The aim was to find the biaxial strain in the (11-20) plane at which Fe2CoNi (P-6m2) has a density of states near the Fermi level of 1.34 states/eV per atom, to within 0.01 states/eV per atom, using PBEsol calculations in VASP. The available runs are restricted to -1, 0, +1 and +2 %, and intermediate settings were not computed.

Starting at 0 %, we obtain 1.44 states/eV per atom. Since the value is too high and one run cannot tell which way to go, we checked +2 % as well and found 1.24 states/eV per atom. A straight line through the last two runs reaches the target at about +1.0 %. The nearest available setting is +1 %, which gives 1.34 states/eV per atom. The result falls within the tolerance, so no further runs are needed. In total the search took three runs.